Search among crystals that contain calcium for a specified band gap

This section describes a search among 11 crystals that contain calcium for a band gap of 5.122 eV (tolerance 0.200 eV). Candidates were calculated sequentially with LDA in FLEUR. The atomic positions and cell parameters used were those obtained from a previous PBEsol relaxation.

The candidates and their known mean atomic mass are as follows.

| candidate | structure | mean atomic mass (u) |
|---|---|---|
| CaLiAlF6 | P312 | 20.9 |
| Ca4As2Se | P-6m2 | 55.6 |
| CaAu2Si2 | I4/mmm | 98.0 |
| BaCa2Ti3O9 | Cmmm | 33.7 |
| CaLaNi2S6 | Fm-3m | 48.9 |
| Ca2Mg2OF6 | Pmmn | 23.5 |
| CaFe2As2 | I4/mmm | 60.3 |
| Ca2TeSe | P4/mmm | 71.7 |
| Ca4SeS3 | Pm-3m | 41.9 |
| Ca3GeO | Pm-3m | 41.8 |
| CaCu2Si2 | I4/mmm | 44.7 |

Previous results for crystals that contain calcium show a general tendency for the band gap to be smaller when the mean atomic mass is higher, and candidates were chosen with this in mind.

For CaCu2Si2, taken first, the result is 0.000 eV.

Since the result is too low, a candidate with a lower mean atomic mass was selected, namely Ca2Mg2OF6 (23.5 u), which gives 4.484 eV.

The result is under the target, so we moved to CaLiAlF6, a crystal with a lower mean atomic mass (20.9 u). Its value is 7.551 eV.

Although the rule guiding the search, combined with the results of three runs, indicates that the desired crystal should have a mean atomic mass of between 20.9 u and 23.5 u, none of the candidates still to be tried lies in that range, and the search therefore ends here. The value closest to the target of 5.122 eV was 4.484 eV, for Ca2Mg2OF6.